### Screening films that contain barium by electron affinity

Of 9 films that contain barium, we looked for one with an electron affinity of 1.3 eV to within 0.1 eV, calculating the electron affinity with PBE in GPAW 26.7.0 for one candidate at a time. Values of band gap for all candidates were already available from earlier calculations:

| candidate | crystal structure | film | band gap (eV) |
|---|---|---|---|
| BaS(110) | rock salt | 6.8 Å | 1.18 |
| BaClF(100) | P4/nmm | 8.9 Å | 5.10 |
| BaCa2F6(010) | Immm | 5.8 Å | 5.05 |
| BaSe(001) | rock salt | 16.7 Å | 1.91 |
| BaCaF4(11-20) | R-3m | 6.3 Å | 5.24 |
| BaAl2Si2(010) | Pnma | 4.3 Å | 0.44 |
| BaHCl(100) | P4/nmm | 6.6 Å | 3.23 |
| BaI2(010) | Pnma | 8.2 Å | 3.66 |
| BaPbCl4(110) | – | 10 Å, Pb at the surface | 3.56 |

The choice was guided by earlier results for films that contain barium: a larger band gap mostly went with a smaller electron affinity.

The search began with BaAl2Si2(010), at 3.2 eV.

Too high: the next choice was BaCa2F6(010), whose band gap was larger at 5.05 eV. The result was 2.0 eV.

The result was above the target, so BaCaF4(11-20) came next, at a larger band gap of 5.24 eV. It gave 1.0 eV.

The value fell short of the target, so we moved to a smaller band gap and took BaClF(100) (5.10 eV), which gave 1.3 eV.

This was the crystal the search had been looking for, found after four runs.